### Finding the biaxial strain in the (0001) plane that gives ScGaO3 (R32) the band gap we want

We run ABINIT 10.8.3 with PBE on ScGaO3 (R32) and change the biaxial strain in the (0001) plane until the band gap lands on 3.260 eV, within 0.030 eV. The runs are limited to -1, 0, +1 and +2 %, and nothing in between.

We start at 0 % and get 3.661 eV. That lands above the target. To see which way to go, we run a second time at +1 % and get 3.491 eV.

The linear estimate from the last two runs puts the target at about +2.4 %. So we go to +2 %, the nearest setting we have, which gives 3.271 eV. We now hit 3.260 eV within the tolerance, which finishes the search after three runs.